# The band gap across crystals that contain selenium and the search for a desired value

There are 12 crystals that contain selenium to choose from, and the aim is a band gap of 0.51 eV, within 0.04 eV. Each candidate's band gap is computed separately at the PBE level in GPAW.

The table below lists the formation energy of each candidate, taken from calculations carried out previously.

```
candidate   structure  formation energy (eV/atom)
Pb2TeSe          R-3m                      -0.476
MgZnSe2           R3m                      -0.969
Sc2Se2S         P-6m2                      -1.548
ZnCdSeS            Cm                      -0.688
MgCd2Se3        I-4m2                      -0.837
SrCu2PbSe4       Ama2                      -0.643
Cd6Se5S          P2/m                      -0.481
LuTa2BiSe8         Cm                      -0.659
LiBSe2            R3m                      -0.304
ZnAg2SiSe4        I-4                      -0.384
WSnSe5           I4mm                       0.082
CsW2Se6         Fd-3m                      -0.242
```

Earlier results for crystals that contain selenium show that those with a higher formation energy mostly have a smaller band gap, and this guides the choice of candidate.

The first candidate is SrCu2PbSe4, whose band gap comes out at 0.00 eV.

This is too low, so a crystal with a lower formation energy is taken next: MgZnSe2, whose formation energy is -0.969 eV/atom. It gives 1.56 eV.

The two most recent results, taken as lying on a straight line, indicate a formation energy of approximately -0.750 eV/atom. ZnCdSeS, with -0.688 eV/atom, is closest to this and yields 0.99 eV.

Being too high, the result points towards a higher formation energy. The choice falls on LuTa2BiSe8 (-0.659 eV/atom), which gives 0.52 eV.

This is the crystal that was sought, and the search ends after four runs.